The question for GaBPN (P-6m2) is at which biaxial strain in the (0001) plane its in-plane stress reaches −15.8 GPa, within 1.0 GPa. We answer it with RPBE+D3 calculations in GPAW. We can run the calculations at -2.4, -1.2, +1.2 and +2.4 % and at no other settings.

Starting point: +2.4 %, which gives 11.9 GPa.

So far the result is too high. We know that more stretching needs more tensile stress, so that points to +1.2 % as the next setting. It gives 6.4 GPa.

From the last two runs, a linear estimate lands at about −3.6 %. The closest setting we can use is −2.4 %. Result: −15.8 GPa.

The search ends here, since this is within the tolerance. Total: three runs.